The question was at which thickness of a film with (010) faces the density of states near the Fermi level of Ta2MoCN2 (Amm2) would be 0.376 states/eV per atom, with a tolerance of 0.030 states/eV per atom. It was answered by runs with PBEsol in CP2K. The crystal structures had been relaxed beforehand with r2SCAN. The available settings were limited to 4.5, 9.1, 13.6 and 18.2 Å, and no runs were made at other values.

Starting at 9.1 Å, the calculation returned 0.595 states/eV per atom. Because the value was too high and the direction of change was not yet known, 4.5 Å was tried next, with a result of 0.924 states/eV per atom.

Since the value had moved away from the target, 18.2 Å, on the other side, was tried next and gave 0.358 states/eV per atom. This met the tolerance, and the search stopped after three runs.

The table below gives every run described above, in the order of execution.

```
thickness (Å),DOS within 0.2 eV of the Fermi level (states/eV per atom)
9.1,0.595
4.5,0.924
18.2,0.358
```